## Selecting among crystals of space group P4/nmm by mean nearest-neighbour distance

This section identifies which of 11 crystals of space group P4/nmm reaches a mean nearest-neighbour distance of 2.78 Å to within 0.02 Å. Each candidate is calculated in turn with HSE06 in the unnamed code.

For each candidate, the mean atomic mass is available in advance, as listed below.

| candidate | mean atomic mass (u) |
|---|---|
| ZrPtGe2 | 107.89 |
| TaNbN | 95.95 |
| AgPt | 151.48 |
| LaZnPO | 62.82 |
| ZrCuGe2 | 75.01 |
| NiIrGe | 107.85 |
| Nb2Pd | 97.41 |
| InBi | 161.90 |
| TaAlN | 73.98 |
| LaPbO | 120.70 |
| Cu2Ag | 78.32 |

Earlier results for crystals of space group P4/nmm show that those with a higher mean atomic mass mostly have a larger mean nearest-neighbour distance. This guides the choice of candidates.

We start with LaZnPO, which gives 2.42 Å. This is below the target, so a crystal with a higher mean atomic mass is next: ZrPtGe2, with 107.89 u. It gives 2.69 Å. The linear estimate from the last two results places the target near a mean atomic mass of 122.91 u. The closest remaining candidate is LaPbO, at 120.70 u, which yields 2.66 Å. Contrary to the rule of thumb, LaPbO moved the result away from the target. The mean atomic mass thus does not determine the outcome alone, and the search goes on. Since the result falls short of the target, the next candidate has a higher mean atomic mass. This is AgPt (151.48 u), which gives 2.79 Å. With a result matching 2.78 Å, this crystal is the one sought, identified after four runs.